## Selecting from crystals of space group Pm-3m that contain germanium by density

Which of 11 crystals of space group Pm-3m that contain germanium has a density of 6.076 g/cm³, to within 0.100 g/cm³? We calculate the density with PET-OMat-S in UPET, one candidate at a time. The mean atomic mass is already known for every candidate and is listed below.

```
candidate,mean atomic mass (u)
Ca3GeN,41.4
Gd3AlGe,114.3
Ca3GeP,44.8
Ge4SeS3,58.2
Ge,72.6
AlFe3Ge,53.4
Mg8SiGe3,36.7
Sc3AlGe,46.9
GeSn3Te4,117.4
La3AlGe,103.3
Ca3GeAs,53.6
```

The choice is guided by what earlier results show for crystals of space group Pm-3m that contain germanium, namely that a higher mean atomic mass mostly comes with a higher density. We calculate Ge4SeS3 first and obtain 4.633 g/cm³. The value is below the target, so we turn to a crystal with a higher mean atomic mass. For Ge, at 72.6 u, the result is 6.109 g/cm³. That matches 6.076 g/cm³ within the tolerance, so this crystal is the one sought, found after two runs.